Calculations with HSE06 in VASP 6.6.1 were performed for one candidate at a time, in order to identify among 12 films with (11-20) faces that contain tellurium one whose electron affinity is 3.073 eV, within 0.050 eV. The structures used had been relaxed beforehand with PBE.

The band gap of each candidate, as known from earlier calculations, is listed in the following table.

\begin{tabular}{lrrr}
\hline
candidate & crystal structure & film & band gap (eV) \\
\hline
Cd3TeSeS(11-20) & P3m1 & 8.8 Å & 2.156 \\
SnPbTe2(11-20) & R-3m & 9.2 Å & 1.183 \\
ZnTe(11-20) & wurtzite & 8.7 Å & 2.858 \\
BeTe(11-20) & wurtzite & 4.0 Å & 3.766 \\
Sn3Te2Se(11-20) & P-3m1 & 8.9 Å & 1.007 \\
Al4TeC2S(11-20) & – & 7 Å, S at the surface & 1.820 \\
NaBiTeSe(11-20) & R3m & 6.5 Å & 1.189 \\
Zn4CdTe2S3(11-20) & R3m & 8.3 Å & 2.565 \\
SrMgTeSe(11-20) & R3m & 6.5 Å & 2.519 \\
Cd2TeSe(11-20) & P3m1 & 4.5 Å & 2.948 \\
HgZnTe2(11-20) & P3m1 & 9.0 Å & 1.876 \\
MgCdTe2(11-20) & R3m & 4.6 Å & 3.133 \\
\hline
\end{tabular}

The selection was guided by earlier results for films with (11-20) faces that contain tellurium, in which a larger band gap is mostly accompanied by a smaller electron affinity.

The first candidate is Zn4CdTe2S3(11-20), whose electron affinity was calculated as 3.500 eV. As the value exceeded the target, MgCdTe2(11-20), whose band gap is larger at 3.133 eV, was calculated next and gave 3.071 eV. The search was accordingly concluded, this crystal being the one that was looked for.